# Selecting from crystals of three elements by Debye temperature

Sought among 12 crystals of three elements: a Debye temperature of 542.4 K, within 10.0 K. Candidates are calculated one at a time with PET-OMat-S in UPET.

From previous calculations, the candidates have the following volumes per atom:

\begin{tabular}{lr}
\hline
candidate & volume per atom (Å³) \\
\hline
TiAl6Ni (C2/m) & 15.038 \\
KAsS2 (R-3m) & 23.521 \\
Sn3TeSe2 (P-3m1) & 29.365 \\
Mn3SO6 (R3) & 10.503 \\
Ga4InP5 (R3m) & 21.951 \\
YInN2 (Pm) & 13.890 \\
HfTa2C3 (Immm) & 11.597 \\
AlIn2P3 (I-4m2) & 24.372 \\
CuAgPt (half-Heusler) & 17.051 \\
Co3AuSn4 (P2/m) & 18.613 \\
Ca3Si5Ge (R3) & 21.794 \\
Ir3WO8 (P2/m) & 11.259 \\
\hline
\end{tabular}

In earlier results for crystals of three elements, volumes per atom and Debye temperatures mostly move in opposite directions: a larger volume per atom usually means a lower Debye temperature. This guides the choice.

For AlIn2P3, the first candidate, Debye temperature is 344.7 K. Below the target, so a smaller volume per atom is tried next. YInN2, at 13.890 Å³, gives 475.4 K. Since the target is undershot, the next candidate is Mn3SO6, whose volume per atom is smaller at 10.503 Å³, and it returns 539.0 K. Match found after three runs: this crystal meets 542.4 K within tolerance.